**Matching a target band gap within a set of crystals that contain nitrogen**

The question addressed is which of 10 crystals that contain nitrogen reaches a band gap of 0.94 eV, within 0.07 eV. The band gap is obtained candidate by candidate from SCAN calculations in VASP. The calculations were performed on structures that had been relaxed with PBEsol beforehand.

The following table gives the known mean atomic mass for every candidate.

```
candidate          mean atomic mass (u)
Y2Sc2AlPN4 (Imm2)                    38
Hf3C2N (Immm)                        96
AlGaSbN (Pmm2)                       58
TiTaNbN3 (Imm2)                      61
ScAlN2 (R-3m)                        25
ZrCrN2 (P-6m2)                       43
HfSiGe2N4O2 (P1)                     44
ScIn2N3 (P-3m1)                      53
Y3InN4 (P4/mmm)                      55
Zr3InN4 (Pm-3m)                      56
```

The choice of candidates is guided by earlier results for crystals that contain nitrogen, in which a higher mean atomic mass mostly accompanies a smaller band gap. Starting with TiTaNbN3, one obtains a band gap of 0.00 eV. Since the result is too low, the search moves to a lower mean atomic mass. The candidate HfSiGe2N4O2, whose mean atomic mass is 44 u, gives 3.57 eV. This is too high, so a crystal with a higher mean atomic mass is taken next. The choice is AlGaSbN, with a mean atomic mass of 58 u, and it gives 0.00 eV. This is too low, so a crystal with a lower mean atomic mass is taken next. The choice is ScIn2N3, with a mean atomic mass of 53 u, and it gives 1.65 eV. A linear estimate from the last two results places the target near a mean atomic mass of 55 u. The nearest remaining candidate is Y3InN4, with 55 u, which yields 0.90 eV. Y3InN4 meets the target with 0.90 eV, after five runs.